Finding the thickness of a film with (001) faces that gives InP (rock salt) the desired mean nearest-neighbour distance

Calculations with MACE-MPA-0 in MACE 0.3.16 were used to determine at which thickness of a film with (001) faces the mean nearest-neighbour distance of InP (rock salt) comes to 2.7208 Å, within 0.0006 Å. Runs are available at 8.2, 10.9, 13.7 and 16.4 Å and at no other settings, which means the setting in question can only be one of these.

The search begins at 10.9 Å, where the result is 2.7183 Å.

The result falls short of the target, and a second point is needed to tell which way to move. At 13.7 Å, the value is 2.7206 Å. Since the value is within the tolerance, the search ends at this run, having used two runs in total.